**Finding the biaxial strain in the (001) plane at which InN (zinc blende) attains a chosen maximum zone-centre phonon frequency without LO shift**

I sought the biaxial strain in the (001) plane at which the maximum zone-centre phonon frequency without LO shift of InN (zinc blende) reaches 484.70 cm⁻¹ within 2.00 cm⁻¹, using PBE+D3(BJ) calculations in CP2K. Calculations can be carried out only at the following settings: -3, -2, -1 and 0 %.

The first run, at 0 %, gave 450.59 cm⁻¹.
My first run, at an end of the range of settings, fell short of the target. With every remaining setting on one side of it, I continued with -1 % and obtained 462.09 cm⁻¹.
The last two runs, joined by a straight line, point to about -3.0 %. At -3 %, the closest available setting, I obtained 485.62 cm⁻¹.
This is close enough to 484.70 cm⁻¹ to fall within the tolerance, so no further runs were needed.

The runs discussed so far are summarised below, in the order in which I made them.

| strain (%) | max. phonon at Γ, no LO shift (cm⁻¹) |
|---|---|
| 0 | 450.59 |
| -1 | 462.09 |
| -3 | 485.62 |